Here we go through 10 crystals that contain lithium, calculating the minimum direct gap of one at a time with LDA in GPAW, until one reaches 1.95 eV within 0.20 eV. The mean nearest-neighbour distance of each candidate is known from previous calculations and is given in the table.

| candidate | mean nearest-neighbour distance (Å) |
|---|---|
| Li6CdCl8 (Fm-3m) | 2.52 |
| BaLiP (P-62m) | 2.97 |
| Li2CN2 (I4/mmm) | 1.55 |
| LiAlO2 (I4_1/amd) | 1.89 |
| LiAl2AgS4 (I-4) | 2.29 |
| LiBr (rock salt) | 2.67 |
| Li4BrN (R-3m) | 2.08 |
| CaLi6Cl8 (Fm-3m) | 2.54 |
| NaLi2Sb (Heusler) | 2.88 |
| NaLi2Bi (Heusler) | 2.95 |

The choice is guided by a trend seen in earlier results for crystals that contain lithium: a larger mean nearest-neighbour distance mostly means a smaller minimum direct gap.

The first candidate is LiAl2AgS4, and its minimum direct gap comes out as 2.89 eV. The result is above the target. Next is Li6CdCl8, with a larger mean nearest-neighbour distance of 2.52 Å, which gives 4.01 eV. With Li6CdCl8, we moved away from the target, which the rule of thumb did not predict. The mean nearest-neighbour distance alone does not decide the outcome. The search continues. We need a lower value, so we choose BaLiP with its larger mean nearest-neighbour distance of 2.97 Å. It gives 0.59 eV. A linear estimate from the last two results places the target near a mean nearest-neighbour distance of 2.79 Å. The closest remaining candidate is NaLi2Sb, with 2.88 Å. It gives 1.92 eV. This is the crystal we were after, which ends the search after four runs.